For Be2Si (antifluorite), we search for the volume per atom that gives a pressure of 4.6 GPa within 0.4 GPa. The runs use PBE in VASP 6.6.1. Calculations are available only at 11.531, 11.776, 12.021, 12.286 and 12.512 Å³.

The search begins at 11.531 Å³, with a result of 7.1 GPa.

Because a smaller volume means a higher pressure, a result that is too high points to 12.021 Å³. That setting gives 2.3 GPa.

A straight line through the last two points meets the target near 11.79 Å³. We take 11.776 Å³, the nearest setting, which gives 4.6 GPa.

This is within the tolerance of the target, so the search stops.

Below, the runs appear in the order in which they were carried out.

```
volume per atom (Å³)  pressure (GPa)
11.531                           7.1
12.021                           2.3
11.776                           4.6
```